At which biaxial strain in the (001) plane does the volume per atom of LaMnO3 (Pnma) come to 11.65 Å³, within 0.02 Å³? We answer this with PBEsol calculations in Quantum ESPRESSO. Runs are available at -1.6, -0.8, 0, +0.8 and +1.6 % and at no other setting.

A first calculation at +1.6 % gives 11.91 Å³.

It is known that stretching a crystal usually gives it more volume. As the present result is too high, the search continues with +0.8 % and finds 11.81 Å³.

The last two runs define a straight line that hits the target at about -0.48 %. We calculate at the nearest available setting, -0.8 %, which gives 11.58 Å³.

From the last two runs, a linear estimate puts the target at about -0.31 %. The run at 0 %, the nearest available setting, returns 11.70 Å³.

The search ends without a suitable setting. The target of 11.65 Å³ lies between the results for -0.8 % and 0 %, which are neighbours, but neither falls within the tolerance. The closest is 0 %, with 11.70 Å³, and a straight line between the two results reaches the target at about -0.33 %.

The next table gives each run from the description above in its original order.

| strain (%) | volume per atom (Å³) |
|---|---|
| 1.6 | 11.91 |
| 0.8 | 11.81 |
| -0.8 | 11.58 |
| 0 | 11.70 |